We search 11 crystals that contain gallium for one with a longitudinal speed of sound of 5.0 km/s, within 0.2 km/s, and calculate each candidate in turn with SevenNet-l3i5 in SevenNet. We start from the mean nearest-neighbour distance of each candidate, which earlier calculations provide. These values appear in the table below.

| candidate | structure | mean nearest-neighbour distance (Å) |
|---|---|---|
| GaIn3Sb2P2 | R3m | 2.6525 |
| Ga4In2As3P3 | Cm | 2.4506 |
| YGa2InO6 | R3 | 2.0256 |
| ScGaSiGeO7 | P1 | 1.7615 |
| GaIn3As2N2 | Pm | 2.2448 |
| Al3Ga5Te2Se2S4 | P1 | 2.3790 |
| AlGa3Ag4Te8 | C2 | 2.7044 |
| Mg3GaInO6 | R3m | 1.9939 |
| GaInSb2 | R-3m | 2.9364 |
| MgGaIn2 | I-4m2 | 3.1447 |
| Mg2Sc2AlGaO8 | Pm | 1.9612 |

Earlier results for crystals that contain gallium show that those with a larger mean nearest-neighbour distance mostly have a lower longitudinal speed of sound. We use this to guide the choice.

We begin with AlGa3Ag4Te8 and obtain a longitudinal speed of sound of 3.2 km/s. We need a higher result, so we take GaIn3As2N2, with a smaller mean nearest-neighbour distance of 2.2448 Å. The calculation gives 3.8 km/s. Since the value is too low, we try Mg2Sc2AlGaO8, which has a smaller mean nearest-neighbour distance (1.9612 Å). It gives 8.0 km/s. From the last two points, a straight line gave about 2.1638 Å for the mean nearest-neighbour distance at the target. YGa2InO6, with 2.0256 Å, was nearest among those left and gave 6.4 km/s. This search finds no match. Going by the results and the rule that guides the search, the wanted mean nearest-neighbour distance lies between 2.0256 Å and 2.2448 Å. None of the candidates we have not yet tried fall in that window. The best result remains GaIn3As2N2's, at 3.8 km/s.